The question is which of 9 crystals of three elements has a minimum direct gap of 4.0 eV, within 0.1 eV. The minimum direct gap is calculated for one candidate at a time with PBE+D3(BJ) in SIESTA 5.4.2. Before these calculations, the structures were relaxed with r2SCAN. The table below gives the known mean atomic mass of every candidate.

```
candidate	structure	mean atomic mass (u)
AgGaS2	I-42d	60
Al2InSb3	Cm	89
Cd5Se4S	Imm2	91
Al4GaSb5	Imm2	79
Li2GeO3	Cmc2_1	22
CaSb2O6	P-31m	42
GaAlAs2	R3m	62
Ga3InN4	P6_3mc	48
Al2AsP	R3m	40
```

Among crystals of three elements, a higher mean atomic mass has mostly gone with a smaller minimum direct gap in earlier results, and the choice is made accordingly. The search begins with Al4GaSb5. Its minimum direct gap is 1.2 eV. Being below the target, the result points to a crystal with a lower mean atomic mass. For Al2AsP, with 40 u, the calculation gives 2.3 eV. This is too low, so a crystal with a lower mean atomic mass is taken next: Li2GeO3, with a mean atomic mass of 22 u. It gives 4.0 eV. This crystal is therefore the one sought, and the search ends.